At which biaxial strain in the (0001) plane does the volume per atom of Zn2SeS (P3m1) come to 19.564 Å³, within 0.060 Å³? Runs with PBEsol in VASP were made to find out. No runs were possible between or beyond the listed settings, which were -4.5, -3, -1.5 and 0 %.

The run at 0 % came first and gave 20.796 Å³.

With the value so far too high, the search moved to the side indicated by the physics, because stretching a crystal usually gives it more volume. The run at −1.5 % gave 20.374 Å³.

The last two runs, joined by a straight line, met the target near −4.4 %. The next run used −4.5 %, as near as was available, and gave 19.539 Å³.

That met the target of 19.564 Å³ within the tolerance, so the search stopped.